At which biaxial strain in the (10-10) plane does LiAsF6 (R-3) attain a minimum direct gap of 4.923 eV, within 0.007 eV? PBE calculations in VASP 6.6.1 address this. Runs are available at 0, +1, +2 and +3 % and at no intermediate values.

We start at 0 % and obtain 5.014 eV.

Here the first setting, taken from one end of the range, gave too high a result. Consequently, the search moves to +1 %, which gives 4.976 eV.

A straight line through the last two runs reaches the target near +2.4 %. The nearest available setting, +2 %, gives 4.942 eV.

Next comes +3 %, the setting closest to the linear estimate of about +2.6 %. It gives 4.909 eV.

Although the target of 4.923 eV falls between the results for +2 % and +3 %, neither neighbouring setting is within the tolerance. The nearest result, 4.909 eV, comes from +3 %. Interpolating linearly gives an estimate of about +2.6 %.